# Choice of the biaxial strain in the (001) plane for a wanted strain normal to the plane in AlGa5P6 (Pm)

The biaxial strain in the (001) plane is sought at which the strain normal to the plane of AlGa5P6 (Pm) reaches −0.88 %, within 0.10 %. This is answered by calculations with PET-OMat-S in UPET. The runs are limited to -3, -1.5, +1.5 and +3 %.

The starting point is +3 %. There, −1.22 % is found. +1.5 % is chosen next. The reason is that the current value is too low and a crystal that is stretched in a plane usually gets thinner across it. The run at +1.5 % gives −0.63 %. Between +1.5 % and +3 %, no further settings are available. The target of −0.88 % falls between their results, but neither is within the tolerance. The closer value, −0.63 %, is given by +1.5 %. By a straight line between the two results, the target would be reached at about +2.1 %.